# Searching crystals that contain silver for a target mean nearest-neighbour distance

Search among 15 crystals that contain silver for a mean nearest-neighbour distance of 2.8654 Å within 0.0200 Å, calculating one candidate at a time with LDA in GPAW 26.7.0. Mean atomic mass is known for all candidates and listed here:

```
candidate           mean atomic mass (u)
Ag2F (CdI2 type)                   78.25
AgAuPd4Sn4 (Pm)                   120.54
HfInAg2 (Heusler)                 127.26
Sc3AgN (Pm-3m)                     51.35
Cu2AgSn (Pm)                       88.42
TaAg3 (Cu3Au type)                126.14
LiAg3 (Cmmm)                       82.64
ZnAg (R-3m)                        86.62
Cu2Ag2PF (P4mm)                    65.47
La2ZnGaAg4 (R-3m)                 105.55
Li2AgPd (Heusler)                  57.04
ZnAg2SnS4 (I-42m)                  66.01
Cs2AgBiF6 (Fm-3m)                  69.67
Al3Ag (P-6m2)                      47.20
AgAuPd2 (Heusler)                 129.42
```

In earlier results for crystals that contain silver, the mean nearest-neighbour distance is mostly larger when the mean atomic mass is higher. This is used to pick candidates.

Start with ZnAg. Its mean nearest-neighbour distance is 2.7059 Å. That is too low, so the next candidate has a higher mean atomic mass: La2ZnGaAg4, with 105.55 u. It gives 2.7493 Å. The value lies below the target, and a candidate with a higher mean atomic mass is taken: AgAuPd4Sn4 (120.54 u), which gives 2.6592 Å. With AgAuPd4Sn4 the result moved away from the target. So mean atomic mass is not all that counts, and the search continues. Since the value is too low, a candidate with a higher mean atomic mass is chosen next. This is HfInAg2, whose mean atomic mass is 127.26 u, and its result is 2.8562 Å. This crystal meets the target of 2.8654 Å within tolerance. Search ends.